To find the biaxial strain in the (110) plane that brings the density of InAgS2 (I-42d) to 4.97 g/cm³, within a tolerance of 0.01 g/cm³, a sequence of r2SCAN calculations was run with the unnamed code. It should be kept in mind that the available settings are limited to -3, -2, -1 and 0 %.

A calculation at 0 % provides the starting value of 4.84 g/cm³. The result so far was too low, and since stretching a crystal usually lowers its density, the next run used -1 %, which gave 4.88 g/cm³. A linear estimate based on the two latest runs gives roughly -3.2 %, and the calculation at the closest available setting, -3 %, returns 4.97 g/cm³. Since this meets the target of 4.97 g/cm³ within the tolerance, the search ended here, having required three runs in all.